## Which pressure gives LuPO4 (I4_1/amd) the wanted volume per atom

Question: which pressure brings the volume per atom of LuPO4 (I4_1/amd) to 11.68 Å³, within 0.05 Å³? Method: PET-OMAD-S in UPET 0.3.1. Calculations can be run at 0, 3, 6 and 12 GPa and at no other settings.

At 3 GPa, the first result is 11.31 Å³. The last result was too low. The choice of the next setting follows from the fact that pressure lowers the volume per atom. That setting is 0 GPa. It yields 11.71 Å³. That is within the allowed distance from 11.68 Å³. The search is complete.